## Mean nearest-neighbour distance of Al2In4SbAs5 (Cm) and the biaxial strain in the (100) plane required for a given value

At what biaxial strain in the (100) plane does the mean nearest-neighbour distance of Al2In4SbAs5 (Cm) reach 2.535 Å, within 0.002 Å? Calculations with PBEsol in CP2K 2026.2 are used to answer this. Results can be obtained at -2, -1, 0, +1 and +2 % and at no other setting.

Starting at 0 %, one obtains 2.555 Å.

It is known that stretching a crystal usually moves its atoms apart. With the current value too high, the appropriate next setting is therefore -2 %, giving 2.535 Å. The result meets the target within the tolerance, and the search stops here, after two runs.